**Search for the biaxial strain in the (0001) plane at which WMo3S8 (P-6m2) reaches a given minimum direct gap**

For WMo3S8 (P-6m2), the biaxial strain in the (0001) plane is varied until the minimum direct gap comes to 1.85 eV within 0.01 eV. Runs use VASP with LAK. Before these calculations, each structure was relaxed with PBE+D3(BJ). Only the settings -1, -0.5, 0, +0.5 and +1 % are available for runs.

A first run at 0 % yields 1.72 eV. To find the direction from a result that is too low, a second run is made at +0.5 %, giving 1.65 eV.

The last two runs give a linear estimate of about −0.93 %, so the next run is at −1 %, the nearest available setting. It gives 1.85 eV. That is close enough to 1.85 eV, and no further runs are made.